Selecting one of the crystals that contain molybdenum by its density

Our task is to find, among 9 crystals that contain molybdenum, a crystal whose density equals 9.70 g/cm³ within 0.30 g/cm³. Calculations with PBE in CP2K 2026.2 are carried out for one candidate at a time.

The known values of the mean atomic mass for the candidates are given in the following table.

| candidate | structure | mean atomic mass (u) |
|---|---|---|
| TaMo3 | R-3m | 117.2 |
| Ti2Mo2CN3 | Imm2 | 42.7 |
| HfMo5N6 | C2/m | 61.9 |
| NbW2Mo | Pm | 139.1 |
| Sr2MgMoO6 | I4/m | 39.1 |
| Mo2Si3Ge | P4mm | 58.1 |
| HfTa2WMo2C6 | Pm | 82.3 |
| NbMoCN | Pm | 53.7 |
| Pt2Mo | Immm | 162.0 |

Earlier results for crystals that contain molybdenum show that those with a higher mean atomic mass mostly have a higher density as well. This guides the choice of the next candidate.

The first candidate is TaMo3. Its density comes out as 11.87 g/cm³. As the result is too high, we proceed to HfTa2WMo2C6, whose mean atomic mass of 82.3 u is lower. The calculation gives 12.45 g/cm³. The rule of thumb fails for HfTa2WMo2C6, whose result lies further from the target. Other factors besides the mean atomic mass must play a part. We continue the search. Since the value is too high, the next candidate should have a lower mean atomic mass. We choose NbMoCN (53.7 u), which gives 8.26 g/cm³. Joining the last two results by a straight line, we expect the target at a mean atomic mass of roughly 63.5 u. Among the candidates left, HfMo5N6 (61.9 u) is nearest, and its result is 9.82 g/cm³. The calculation for HfMo5N6 gives 9.82 g/cm³, within the tolerance of the target, and the search is complete after four runs.